## Biaxial strain in the (110) plane as a control parameter for the density of Ni (fcc)

Calculations at the ADP level with LAMMPS 22 Jul 2025 were used to find the biaxial strain in the (110) plane for which the density of Ni (fcc) equals 8.857 g/cm³ to within 0.010 g/cm³. Only the settings 0, +0.5, +1 and +1.5 % could be sampled in the calculations.

The search was started at +1 %, where 8.819 g/cm³ was found.

The value obtained so far was too low. Since stretching a crystal usually lowers its density, the search moved to +0.5 %, which gave 8.879 g/cm³.

No setting was found that meets the tolerance. The results for +0.5 % and +1 %, two neighbouring settings, lie on either side of 8.857 g/cm³. With 8.879 g/cm³, +0.5 % comes closest. Interpolating linearly between the two results gives an estimate of about +0.68 %.